Using HSE06@PBE in GPAW, candidates among 11 films that contain hafnium are calculated one by one until one has an electron affinity within 0.100 eV of 3.597 eV. The crystal structures were relaxed beforehand with another method, PBEsol. Earlier calculations give the following values of band gap for the candidates.

| candidate | crystal structure | film | band gap (eV) |
|---|---|---|---|
| CaHfO2F2(11-20) | R3m | 5.5 Å | 6.2 |
| ZrHfO4(001) | – | 8 Å, O at the surface | 5.1 |
| HfSnS4(100) | P2_1 | 6.2 Å | 2.5 |
| HfSnO4(010) | P2_1/m | 6.9 Å | 4.4 |
| Li2HfF6(10-10) | P-31m | 17.2 Å | 9.7 |
| Hf3Sn3S10O2(110) | – | 8 Å, O at the surface | 1.7 |
| SrHfO3(100) | I4/mcm | 5.7 Å | 5.1 |
| HfSiO4(010) | Cmmm | 16.3 Å | 3.3 |
| Zr3Hf3S4O8(001) | – | 8 Å, S at the surface | 3.4 |
| Y2HfSiO7(010) | Cm | 9.2 Å | 5.5 |
| HfO2(001) | rutile | 11.2 Å | 5.1 |

Among films that contain hafnium, a larger band gap has mostly gone with a smaller electron affinity in earlier results, so the search uses this as a guide. The first candidate is HfSnS4(100), with an electron affinity of 4.813 eV. Above the target: a larger band gap is needed, and HfSnO4(010), at 4.4 eV, gives 3.632 eV. This is the crystal that was looked for, so the search ends here.